Aim: among 9 films that contain calcium, find one with a density of states near the Fermi level of 0.498 states/eV per atom, within 0.030 states/eV per atom. Candidates are calculated one by one with PBE in VASP 6.6.1.

Each candidate's mean nearest-neighbour distance, taken from earlier calculations:

| candidate | crystal structure | film | mean nearest-neighbour distance (Å) |
|---|---|---|---|
| CaMg(100) | Cmmm | 5.9 Å | 3.3367 |
| CaLa5(010) | C2/m | 3.8 Å | 3.4751 |
| CaAl2Si2(11-20) | P-3m1 | 6.2 Å | 2.5917 |
| CaLiMg2(11-20) | – | 7 Å, Li at the surface | 3.2566 |
| Ca6MgAu(100) | C2/m | 17.7 Å | 3.0516 |
| CaSi(001) | Cmcm | 7.8 Å | 2.7487 |
| Ca2AgSi(010) | Amm2 | 5.9 Å | 2.8544 |
| CaSi2(11-20) | – | 8 Å, Ca at the surface | 2.6525 |
| Ca2MgPdPt(100) | Imm2 | 8.7 Å | 2.7371 |

Earlier results for films that contain calcium show that a larger mean nearest-neighbour distance mostly goes with a higher density of states near the Fermi level, which guides the choice.

1. First up is CaMg(100), at 1.068 states/eV per atom.
2. This is too high. The next candidate should have a smaller mean nearest-neighbour distance. Ca6MgAu(100), at 3.0516 Å, gives 1.012 states/eV per atom.
3. The result is too high. Next comes CaSi(001), whose mean nearest-neighbour distance is smaller (2.7487 Å). It gives 0.502 states/eV per atom.

CaSi(001) meets the target with 0.502 states/eV per atom, after three runs.